Among 14 point defects in crystals that contain silicon, a crystal with a substitution energy within 0.070 eV of 0.411 eV is sought. Each candidate is calculated in turn with PBEsol, using GPAW. The table below lists the change in volume per atom of each candidate from earlier calculations.

| candidate | crystal structure | defect | change in volume (%) |
|---|---|---|---|
| ZnAg2SiO4 | Pc | Ge-doped, cell of 32 atoms | 1.60 |
| TiNbSi4 | F222 | Zr-doped, cell of 36 atoms | 1.06 |
| Si3Ge | R3 | Bi-doped, cell of 24 atoms | 2.71 |
| SiGe3 | P-6m2 | P-doped, cell of 32 atoms | -0.66 |
| Si3Ge2 | R-3m | In-doped, cell of 30 atoms | 1.33 |
| SiC | Pmm2 | S-doped, cell of 48 atoms | 3.55 |
| Si7Ge9 | P3m1 | Sb-doped, cell of 48 atoms | 1.07 |
| Si2Ge | Cm | As-doped, cell of 24 atoms | 0.26 |
| Si5Ge | I-4m2 | As-doped, cell of 30 atoms | 0.11 |
| TaWSi2Ge2 | Amm2 | Al-doped, cell of 36 atoms | 0.08 |
| Si6GeC | Pm | Sb-doped, cell of 32 atoms | 1.58 |
| Si5Ge2C3 | Cm | Bi-doped, cell of 30 atoms | 3.19 |
| Si5Ge3 | Pmm2 | P-doped, +1.5% biaxial strain in the (001) plane, cell of 32 atoms | -1.10 |
| Nb4NiSi | P4/mcc | Pt-doped, cell of 24 atoms | 1.72 |

The choice is guided by earlier results for point defects in crystals that contain silicon, in which a larger change in volume per atom mostly coincides with a higher substitution energy.

For the first candidate, Sb-doped Si7Ge9, the substitution energy comes out as 0.904 eV. Being above the target, this calls for a smaller change in volume per atom. As-doped Si2Ge, at 0.26 %, gives 0.404 eV. The crystal matches the target value 0.411 eV within the tolerance, which ends the search.